## Effect of biaxial strain in the (0001) plane on the band gap of Tl2SnAs2S6 (P-3), with a target value in view

I search for the biaxial strain in the (0001) plane that brings the band gap of Tl2SnAs2S6 (P-3) to 1.002 eV ± 0.020 eV, calculating with r2SCAN in VASP. Runs are available at -2.4, -1.2, 0, +1.2 and +2.4 % and at no other settings.

Run one, at 0 %: 1.276 eV. The value is above the target. To find the direction, I run a second point at +2.4 %, which gives 0.990 eV. It matches the target of 1.002 eV within the tolerance. Search complete. By interpolation, the setting for exactly 1.002 eV is about +2.30 %.